This part records a search among 12 crystals of the CsCl type for a Young's modulus of 108.7 GPa, within 5.0 GPa. Each candidate was calculated on its own with PET-OMAD-S in UPET 0.3.1. From earlier calculations I already have the volume per atom of every candidate. They are listed here:

```
candidate  volume per atom (Å³)
LiAg                       15.0
SrCd                       31.2
YAg                        23.0
LaCu                       22.9
RuGe                       13.5
ZnCu                       12.3
LaAu                       25.9
ScCu                       16.5
LuAu                       21.2
TaW                        16.5
VW                         14.2
PtSi                       14.2
```

Earlier results show that, among crystals of the CsCl type, a larger volume per atom mostly goes with a lower Young's modulus. This guided which candidate I tried next.

I calculated LuAu first. The result was 92.1 GPa.

To bring the value up, I turned to a crystal with a smaller volume per atom. That was ScCu, at 16.5 Å³, which gave 106.2 GPa.

With this result within the tolerance, the search is over after two runs, and this is the crystal I was after.